# Screening crystals that contain molybdenum for a given density of states near the Fermi level

Here we search 11 crystals that contain molybdenum for a density of states near the Fermi level of 0.524 states/eV per atom within 0.030 states/eV per atom. We run LDA calculations in the unnamed code, one candidate after the other. Earlier calculations provide the mean nearest-neighbour distance for all candidates, listed here.

| candidate | mean nearest-neighbour distance (Å) |
|---|---|
| Ti2Cu3Mo (P3m1) | 2.586 |
| ZrMoSiN (R3m) | 2.256 |
| ReMoO6 (P4/mmm) | 1.857 |
| AlNi2Mo (Heusler) | 2.508 |
| TiMo3C2N2 (P-3m1) | 2.142 |
| AlCo2Mo (Heusler) | 2.493 |
| MoSb (WC type) | 2.693 |
| Mo6BC3 (Amm2) | 2.243 |
| Ni3Mo (Pmmn) | 2.453 |
| TiMoPb2O6 (I4/m) | 2.103 |
| Nb2MoN3 (Immm) | 2.150 |

Earlier results for crystals that contain molybdenum show that those with a larger mean nearest-neighbour distance mostly have a higher density of states near the Fermi level. We use this to guide the choice. The first candidate is Ni3Mo, and its density of states near the Fermi level comes out as 0.767 states/eV per atom. That is too high, so we turn to a crystal with a smaller mean nearest-neighbour distance: Mo6BC3, with 2.243 Å. It gives 0.551 states/eV per atom. That is within the tolerance, so this crystal is the one we wanted.